The aim is to find the biaxial strain in the (11-20) plane at which the band gap of AlN (wurtzite) reaches 4.17 eV, to within 0.01 eV. This is answered with WC calculations in FLEUR. The geometries used here are not relaxed with the same method as the properties. They come from an earlier relaxation with r2SCAN. The set of permitted settings is limited to -2.25, -1.5, -0.75 and 0 %, and any run must use one of these.

Run one is made at -0.75 % and gives 4.22 eV.

This is above the target, and a single run does not show which way to move, so a second run is made at 0 %. It gives 4.17 eV. The target is reached to within tolerance, and the search ends.